### Search among cadmium-doped crystals for a target maximum gap near the Fermi level

The aim is to find, among 11 cadmium-doped crystals, one with a maximum gap near the Fermi level of 2.04 eV, within 0.20 eV. Candidates are calculated one at a time with PBE in GPAW. For the candidates, earlier calculations provide the distance to the site's neighbours listed here.

| candidate | crystal structure | defect | mean distance to neighbours (Å) |
|---|---|---|---|
| GaF3 | R-3c | Cd-doped, cell of 32 atoms | 2.145 |
| Al2In3As3P2 | R3m | Cd-doped, cell of 30 atoms | 2.573 |
| NaF | rock salt | Cd-doped, cell of 32 atoms | 2.491 |
| Al2O3 | R-3c | Cd-doped, cell of 40 atoms | 2.183 |
| BPO4 | I-4 | Cd-doped, cell of 30 atoms | 2.116 |
| AlGa2As3 | Cm | Cd-doped, cell of 24 atoms | 2.609 |
| ScGe2SbSe5 | – | Cd-doped, sheet, cell of 36 atoms | 2.892 |
| AlP | zinc blende | Cd-doped, cell of 54 atoms | 2.530 |
| RbLi2H3 | P-3m1 | Cd-doped, cell of 24 atoms | 2.336 |
| MnS | R-3m | Cd-doped, cell of 28 atoms | 2.673 |
| Zn2TeSe | R3m | Cd-doped, cell of 28 atoms | 2.739 |

In earlier results for cadmium-doped crystals, crystals with a larger distance to the site's neighbours mostly show a smaller maximum gap near the Fermi level, and the candidates are chosen accordingly.

Cd-doped Al2In3As3P2 is the first candidate. Its maximum gap near the Fermi level is 0.40 eV. Since the result is too low, Cd-doped RbLi2H3 is chosen for its smaller distance to the site's neighbours (2.336 Å). It gives 1.73 eV. Too low. Next comes Cd-doped Al2O3, whose distance to the site's neighbours is smaller at 2.183 Å, and it gives 4.65 eV. After three runs, no crystal matching the target of 2.04 eV was found. The results and the search rule place the required distance to the site's neighbours between 2.183 Å and 2.336 Å. No remaining candidate lies in this interval. Closest so far: Cd-doped RbLi2H3, with 1.73 eV.